The volume per atom of TiSnC2 (R-3m) is to be brought to 11.395 Å³, within 0.030 Å³, by choosing the biaxial strain in the (0001) plane. The calculations use VASP with PBEsol. Calculations can be done at -3.6, -2.4, -1.2 and 0 % and at no other setting.

The first value, obtained at -3.6 %, is 11.021 Å³. It is known that stretching a crystal usually gives it more volume. With the current value too low, the search continues at -2.4 %, which yields 11.204 Å³. A straight line through the last two runs reaches the target at about -1.1 %. The nearest setting available is -1.2 %, which gives 11.394 Å³. The result lies close enough to 11.395 Å³, so the search stops after three runs.